The task is to find, among 15 crystals that contain platinum, one whose Debye temperature equals 336.7 K within 8.0 K. Each candidate is calculated in turn with MACE at the MACE-MPA-0 level. The table below lists the candidates together with their volume per atom, as obtained in earlier calculations.

| candidate | volume per atom (Å³) |
|---|---|
| NiPtGe (Amm2) | 14.11 |
| SrPdPt4 (P-6m2) | 19.08 |
| SrPd4Pt (Cmmm) | 19.24 |
| CoPtSi2 (Pmn2_1) | 13.51 |
| PdPtAs4 (P-1) | 20.42 |
| Ca2PtRhO6 (C2/m) | 11.66 |
| ZnPt5Si (P4/mmm) | 15.41 |
| Mn2Ni9Pt (P4/mmm) | 11.70 |
| Mn2Ni4PdPt (Pmmm) | 12.80 |
| Ni2PtRuGe4 (Pm) | 15.04 |
| NiPtIr2Si4 (Pm) | 14.15 |
| PdPtSi4 (Fdd2) | 16.21 |
| MnPt3 (Cu3Au type) | 15.17 |
| CoNiPtSi6 (I4mm) | 14.21 |
| Co2NiPtSi8 (C2/m) | 13.86 |

Earlier results for crystals that contain platinum show that a larger volume per atom mostly goes with a lower Debye temperature. This is used to guide the choice of candidates.

The search is begun with NiPtIr2Si4, for which 387.8 K is obtained. Too high a value calls for a larger volume per atom, and ZnPt5Si, with 15.41 Å³, is calculated next, yielding 268.6 K. A straight line through the last two results puts the target at a volume per atom of about 14.69 Å³. Of the remaining candidates, Ni2PtRuGe4 comes nearest (15.04 Å³) and gives 310.1 K. Since the result is too low, a smaller volume per atom is required. The candidate CoNiPtSi6 (14.21 Å³) gives 337.6 K. This crystal is accordingly taken as the one that was looked for, and no further crystals are examined.